## Search over pressure for the mean nearest-neighbour distance of AlInCu2O4 (P-3m1)

The aim was a mean nearest-neighbour distance of 1.9053 Å for AlInCu2O4 (P-3m1), with a tolerance of 0.0008 Å, reached by varying the pressure. All runs were done in VASP at the PBE level. Runs were available for 0, 1.5, 3 and 4.5 GPa, and only for these.

The first run, at 0 GPa, gave 1.9204 Å. The result up to this point was too high, and pressure usually brings the atoms closer together. The search accordingly moved to 1.5 GPa, where the value was 1.9150 Å.

The straight line through the last two points crossed the target at about 4.2 GPa. At 4.5 GPa, the nearest setting, the result was 1.9049 Å. This lay close enough to 1.9053 Å, and the search was ended after three runs.